Here we want to know what pressure brings the lattice parameter c of MnCdO2 (R-3m) to 15.922 Å, within a tolerance of 0.020 Å. Each step is a calculation with PBE using VASP. For this question, the allowed settings are 0, 5, 10 and 15 GPa. A run at any other setting is not possible.

As a first run, we take 0 GPa. This gives 16.104 Å. So far the value is too high. Since pressure usually shortens the lattice parameters, the next setting should lie on the side this points to, so we try 5 GPa. It gives 15.930 Å. Here the result matches the target of 15.922 Å within the tolerance, and the search ends.